At what thickness of a film with (001) faces does the electron affinity of MgO (rock salt) equal 1.431 eV to within 0.010 eV? This is determined by HSE06 calculations in VASP. All calculations use structures previously relaxed with PBE. The set of permitted settings is restricted to 4.3, 6.4, 8.5 and 10.6 Å.

The first run, at 8.5 Å, gives 1.473 eV.

This is too high. A single run does not show the direction of change, so a second run is made at 10.6 Å, giving 1.432 eV.

With this result the target of 1.431 eV is reached within the tolerance, and the search stops.